The minimum direct gap should be 3.79 eV, within 0.07 eV. Candidates: 11 crystals that contain lutetium, calculated in turn with WC in GPAW 26.7.0. Before the calculations, each structure was relaxed using PBEsol.

The mean atomic mass is already known for every candidate:

```
candidate	mean atomic mass (u)
LuAl3O6 (R3)	35
LuTa2AlO8 (P2)	58
LuAlO3 (I4/mcm)	50
LuYO3 (R32)	62
LaLuAl2O6 (Imm2)	46
Lu2AlGaO6 (Cm)	54
LuTaO4 (P-4m2)	70
LuYTa2O8 (P2)	63
LuYSi2O7 (C2)	39
LuScTa2O8 (P2)	59
LuTaO4 (I-4m2)	70
```

Among crystals that contain lutetium, a higher mean atomic mass has mostly gone with a smaller minimum direct gap in earlier results. The search uses this to pick candidates.

1. Run 1, LuTaO4 (P-4m2): 2.66 eV.
2. To bring the value up, LuAlO3 is chosen for its lower mean atomic mass (50 u). Result: 3.95 eV.
3. Linear estimate: target near mean atomic mass 52 u. Lu2AlGaO6, at 54 u, is closest among those left and gives 3.17 eV.

Outcome of the search: no match. By the guiding rule and the data, the wanted mean atomic mass lies between 50 u and 54 u, and no untried candidate has a value between these two. Runs made: three runs. Closest value: 3.95 eV, for LuAlO3.